For Ni3PtSiGe3 (Pm), the mean nearest-neighbour distance is to be brought to 2.362 Å, within 0.001 Å, by varying the biaxial strain in the (001) plane. Calculations with MACE-MPA-0 in MACE supply the values. No setting other than -3, -2, -1 and 0 % is available for a run.

At 0 %, the starting point, the result is 2.373 Å.

The current result is too high, and stretching a crystal usually moves its atoms apart. This points to -1 % as the next setting. The run there gives 2.367 Å.

By a linear estimate from the two most recent runs, the target lies at about -1.8 %. At -2 %, the nearest available setting, the result is 2.362 Å.

With 2.362 Å at -2 %, the requirement is satisfied. In total, three runs were made.